The question: at which thickness of a hydrogen-capped film with (110) faces does the ionisation energy of SnC (zinc blende) reach 4.636 eV, within 0.020 eV? Calculations with r2SCAN in VASP 6.6.1 answer it. Runs are available only at 3.6, 5.3, 7.1 and 8.9 Å.

The search starts at 7.1 Å, which gives 4.712 eV.

The value lies above the target. One point does not fix the direction. So we try 5.3 Å next, which gives 4.826 eV.

The value moved away from the target. We switch to the other side, at 8.9 Å, which gives 4.644 eV.

This falls within the tolerance. No further runs are needed.

All runs so far are collected below in the order in which they were carried out.

```
thickness (Å)  ionisation energy (eV)
7.1                             4.712
5.3                             4.826
8.9                             4.644
```